### A target density among crystals that contain tantalum

This search goes through 15 crystals that contain tantalum one at a time, calculating the density with PBE in GPAW 26.7.0, until one reaches 7.02 g/cm³ within 0.40 g/cm³.

The mean atomic mass is already known for each candidate:

<table>
<tr><th>candidate</th><th>mean atomic mass (u)</th></tr>
<tr><td>LuTaS2 (P-6m2)</td><td>105.0</td></tr>
<tr><td>TaVO5 (I4mm)</td><td>44.6</td></tr>
<tr><td>Ba3SrTa2O9 (P-3m1)</td><td>67.0</td></tr>
<tr><td>Ta3NbC4 (Pmm2)</td><td>85.5</td></tr>
<tr><td>TaVS5 (I4mm)</td><td>56.0</td></tr>
<tr><td>TaNbMo2P4 (Amm2)</td><td>73.7</td></tr>
<tr><td>Ta2NbN3 (P-6m2)</td><td>82.8</td></tr>
<tr><td>Sr2TaAlO6 (P4/mmm)</td><td>47.9</td></tr>
<tr><td>Li2TaTe2 (P-4m2)</td><td>90.0</td></tr>
<tr><td>TaC (NiAs type)</td><td>96.5</td></tr>
<tr><td>HfTaNbC3 (P3m1)</td><td>81.4</td></tr>
<tr><td>MgTa2SnO8 (Amm2)</td><td>52.7</td></tr>
<tr><td>Ta2NbC3 (Immm)</td><td>81.8</td></tr>
<tr><td>Ta4CN3 (Pm-3m)</td><td>97.2</td></tr>
<tr><td>TaVN2 (P3m1)</td><td>65.0</td></tr>
</table>

Among earlier results for crystals that contain tantalum, those with a higher mean atomic mass mostly have a higher density, which guides the choice here.

Starting with LuTaS2, we obtain 8.26 g/cm³. Above the target, hence a lower mean atomic mass: Ta4CN3, with 97.2 u, gives 14.82 g/cm³. The result for Ta4CN3 moved away from the target, against the rule of thumb, so the mean atomic mass is not all that counts. The search continues. Next comes TaVS5, chosen for its lower mean atomic mass of 56.0 u because the last result was too high, and it yields 2.91 g/cm³. The last two results, taken on a straight line, point to a mean atomic mass near 70.2 u. Next is Ba3SrTa2O9, closest at 67.0 u. It gives 6.94 g/cm³. That identifies the crystal sought, and no further candidates are needed.